## Pressure as a means of setting the volume per atom of ZrTiO4 (R-3m)

The aim here is to find the pressure for which ZrTiO4 (R-3m) has a volume per atom of 10.071 Å³, within 0.020 Å³, using PBE calculations in CP2K. Runs are limited to 0, 3, 6 and 9 GPa, and no intermediate settings are available.

The first run, at 9 GPa, gives 10.009 Å³.

So far the value is too low. It is known that pressure lowers the volume per atom. The search therefore moves to 3 GPa, which gives 10.238 Å³.

Drawing a straight line through the two most recent points gives about 7.4 GPa for the target. The closest setting we can use is 6 GPa, and it yields 10.120 Å³.

Between the neighbouring settings 6 GPa and 9 GPa the result passes the target of 10.071 Å³, but neither of them falls within the tolerance. Of the two, 6 GPa comes closest, with 10.120 Å³. Interpolating linearly, the target would be reached at about 7.3 GPa.